We are looking for a crystal among 13 films that contain oxygen with an electron affinity of 3.7 eV, give or take 0.1 eV. Each candidate is calculated in turn with PBE+D3(BJ) in GPAW. We relaxed the structures with PBE first and then ran the calculations on them. We start from the band gap of the candidates, which earlier calculations have already provided.

```
candidate	crystal structure	film	band gap (eV)
SnO2(100)	rutile	9.7 Å	1.322
GaInO3(0001)	R-3	19.1 Å	1.533
Ge3SeO5(001)	–	11 Å, Se at the surface	1.247
SiO2(001)	rutile	5.4 Å	4.187
Si2SO3(0001)	–	7 Å, S at the surface	2.935
AlGaO3(100)	C2/m	5.9 Å	2.991
SiGeO4(110)	C222_1	15.2 Å	4.125
Al2O3(100)	C2/m	17.4 Å	4.284
Ge2N2O(010)	Cmc2_1	5.8 Å	1.614
ZnCdO2(11-20)	R3m	6.9 Å	0.932
Ga2O3(0001)	R-3c	4.5 Å	2.267
AlInO3(001)	C2/m	5.9 Å	0.981
InCuO2(11-20)	P3m1	3.5 Å	0.851
```

Earlier results for films that contain oxygen show that those with a larger band gap mostly have a smaller electron affinity. We use that to pick the next candidate. Starting with Al2O3(100), we get 2.5 eV. Too low, so the next candidate should have a smaller band gap. We take Si2SO3(0001) (2.935 eV) and get 3.9 eV. A linear estimate from the last two results points to a band gap of roughly 3.128 eV. The closest remaining candidate is AlGaO3(100), at 2.991 eV, which gives 3.9 eV. To bring the value down, we choose a crystal with a larger band gap, namely SiGeO4(110) (4.125 eV). The result is 4.1 eV. The result for SiGeO4(110) moved away from the target, against the rule of thumb, so the band gap is not all that counts here. We carry on with the search. To bring the value down, we choose a crystal with a larger band gap, namely SiO2(001) (4.187 eV). The result is 3.7 eV. This crystal meets the target of 3.7 eV within the tolerance, and the search ends.